## Worked example: choosing among crystals of four elements by mean nearest-neighbour distance

The task is to pick from 14 crystals of four elements the one whose mean nearest-neighbour distance comes within 0.0300 Å of 2.5456 Å. Calculations with PBEsol in VASP are run for one candidate at a time.

Before any calculation, the mean atomic mass of all candidates is known. It is listed below.

```json
[
  {"candidate": "Cd4SiGeO8", "structure": "P2/m", "mean atomic mass (u)": 48.45},
  {"candidate": "YInFe2O6", "structure": "R32", "mean atomic mass (u)": 41.14},
  {"candidate": "MnIn4FeO8", "structure": "F-43m", "mean atomic mass (u)": 49.86},
  {"candidate": "In5SbAs3P", "structure": "P1", "mean atomic mass (u)": 95.16},
  {"candidate": "YIn4As3N8", "structure": "P3m1", "mean atomic mass (u)": 55.31},
  {"candidate": "TiGaAgPd", "structure": "F-43m", "mean atomic mass (u)": 82.97},
  {"candidate": "KLiNb2O6", "structure": "C2", "mean atomic mass (u)": 32.78},
  {"candidate": "Cu5IrWMo", "structure": "Amm2", "mean atomic mass (u)": 98.72},
  {"candidate": "NaScZn4N4", "structure": "P2/m", "mean atomic mass (u)": 38.55},
  {"candidate": "HfTiMo2N2", "structure": "Pm", "mean atomic mass (u)": 74.38},
  {"candidate": "KSr2AsBr2", "structure": "P-6m2", "mean atomic mass (u)": 74.84},
  {"candidate": "Li2TaNbO6", "structure": "C2/c", "mean atomic mass (u)": 38.37},
  {"candidate": "Ti3TaZn2Si2", "structure": "C2/m", "mean atomic mass (u)": 63.94},
  {"candidate": "Zr2Hf2AsC3", "structure": "R-3m", "mean atomic mass (u)": 81.30}
]
```

To guide the choice, we use what earlier results for crystals of four elements show, namely that a higher mean atomic mass usually comes with a larger mean nearest-neighbour distance.

1. We start with HfTiMo2N2, for which the calculation gives 2.0991 Å.
2. The value lies below the target, so the next candidate should have a higher mean atomic mass. We take Cu5IrWMo, with 98.72 u, and obtain 2.5381 Å.

We have therefore found the crystal we were looking for, after two runs in total.